**Selecting from indium vacancies in crystals that contain phosphorus by defect formation energy**

Which of 11 indium vacancies in crystals that contain phosphorus has a defect formation energy of 1.88 eV? A deviation of up to 0.04 eV is accepted. The defect formation energy is computed with SevenNet-l3i5 in SevenNet, for one crystal after another.

For each candidate, the maximum shift of a host atom is already known from earlier calculations. The table shows these values.

| candidate | crystal structure | defect | max. shift of a host atom (Å) |
|---|---|---|---|
| Al2In2AsP3 | R3m | In vacancy (next to 4 P), cell of 31 atoms | 0.29 |
| In6SbP5 | Cm | In vacancy (site 6 of 6), cell of 35 atoms | 0.20 |
| AlIn2P3 | P3m1 | In vacancy (site 2 of 2), cell of 23 atoms | 0.27 |
| Ga5In2P7 | Imm2 | In vacancy, cell of 27 atoms | 0.31 |
| In4SbP3 | P-43m | In vacancy, cell of 31 atoms | 1.99 |
| In3As2P | P3m1 | In vacancy (next to 3 As and 1 P), cell of 23 atoms | 0.31 |
| In3AsP2 | P3m1 | In vacancy (next to 1 As and 3 P), cell of 23 atoms | 0.28 |
| Al3In3Sb4P2 | P3m1 | In vacancy (next to 3 P and 1 Sb), cell of 35 atoms | 0.30 |
| In5AsP4 | R3m | In vacancy (site 5 of 5), cell of 29 atoms | 0.32 |
| GaIn3As2P2 | P3m1 | In vacancy (next to 4 P), cell of 31 atoms | 0.23 |
| In8As7P | I-42m | In vacancy (next to 3 As and 1 P), cell of 31 atoms | 0.35 |

Earlier results cover indium vacancies in crystals that contain phosphorus. They show that a larger maximum shift of a host atom mostly comes with a lower defect formation energy. The workflow uses this to pick candidates.

The In vacancy in Al3In3Sb4P2 is calculated first. It gives 2.27 eV.

The target is lower than this result. The next choice is the In vacancy in In8As7P, whose maximum shift of a host atom is larger, at 0.35 Å. It gives 1.89 eV.

Its result matches the target of 1.88 eV within the tolerance. This crystal is the one sought.